## Looking through crystals that contain tin for a target transverse speed of sound

Using r2SCAN in the unnamed code, we search 14 crystals that contain tin for one with a transverse speed of sound of 1.729 km/s, allowing a deviation of 0.090 km/s. Candidates are calculated one at a time. We already have the mean atomic mass for all candidates, as listed below.

```
candidate            structure  mean atomic mass (u)
CsSnCl3       cubic perovskite                 71.59
Hf2GeSnO8                 Immm                 56.36
Ca6SiSnN2                Fm-3m                 41.53
SnO2                  P4_2/mnm                 50.24
HfSnO4                    Cmmm                 60.20
V6SnSb                    Pm-3                 68.27
AgAuSn2                  P-3m1                135.56
AuPdSnSb                  P3m1                135.97
ZnCu2SnSe2S2              Fmm2                 66.66
CuAgSn2                  P-3m1                102.21
SiGe2SnO8                   Pm                 35.00
KLaSn2O6                 Fm-3m                 51.14
Co2IrSn3                  Cmmm                111.04
Ge11Sn                    P3m1                 76.47
```

For crystals that contain tin, a higher mean atomic mass has mostly gone together with a lower transverse speed of sound in earlier results, and this helps us decide which candidate to try.

We begin with SnO2. Its transverse speed of sound comes out as 3.771 km/s.

Too high. The next choice is Co2IrSn3, with a higher mean atomic mass of 111.04 u, and it yields 2.794 km/s.

That is too high. Moving to a higher mean atomic mass, we take AuPdSnSb, whose mean atomic mass is 135.97 u. Its result is 1.672 km/s.

The search ends here, as this crystal matches what we were looking for.